Which biaxial strain in the (10-10) plane gives AlBN2 (P3m1) a band gap of 4.072 eV, within 0.030 eV? Calculations with PBE in VASP 6.6.1 will tell us. Here the choice is fixed in advance: a run is possible at -2.4, -1.2, 0, +1.2 and +2.4 % and at no other setting.

At -2.4 %, the first calculation comes out at 4.374 eV.

Look at where we started: an end of the range, and the value was already too high. Only one direction is left, so we go to 0 %, which gives 4.242 eV.

A straight line through the last two runs hits the target at about +3.1 %. The nearest available setting is +2.4 %, and there we get 3.834 eV.

Put a straight line through the last two results and it crosses the target around +1.0 %. The closest setting on offer is +1.2 %, which gives 4.063 eV.

So we are within the tolerance of the target and can stop here.

Below is every run from the steps above, kept in the order they happened.

| strain (%) | band gap (eV) |
|---|---|
| -2.4 | 4.374 |
| 0 | 4.242 |
| 2.4 | 3.834 |
| 1.2 | 4.063 |